A worked example: screening crystals of space group P-3m1 that contain silver by formation energy

Among 9 crystals of space group P-3m1 that contain silver, we look for one whose formation energy comes to -0.3784 eV/atom, allowing 0.0400 eV/atom either way. We calculate the formation energy with r2SCAN in GPAW 26.7.0, one crystal at a time.

Before we start, it helps to look at the known mean atomic mass of each candidate, listed below.

```
candidate     mean atomic mass (u)
CsAgCl2                         78
MgAl2AgAu2                      97
Y3ZnAg2                         91
NaAgCl2                         50
Cu5AgSn6                        95
Cu4AgS4                         54
In3Ag2Au3Pd4                   131
KAgCl2                          54
RbAgCl2                         66
```

Among crystals of space group P-3m1 that contain silver, a higher mean atomic mass mostly goes together with a higher formation energy, as earlier results show. This gives us a useful hint for choosing the next candidate.

1. Our first choice is Cu5AgSn6, and the calculation gives 0.0235 eV/atom.
2. To bring the value down, a crystal with a lower mean atomic mass is needed. CsAgCl2, with a mean atomic mass of 78 u, gives -1.3501 eV/atom.
3. From a straight line through the two most recent results, we aim for a mean atomic mass of about 90 u. The nearest candidate left is Y3ZnAg2, at 91 u, and the calculation gives -0.3742 eV/atom.

We can stop here: this crystal meets the target of -0.3784 eV/atom.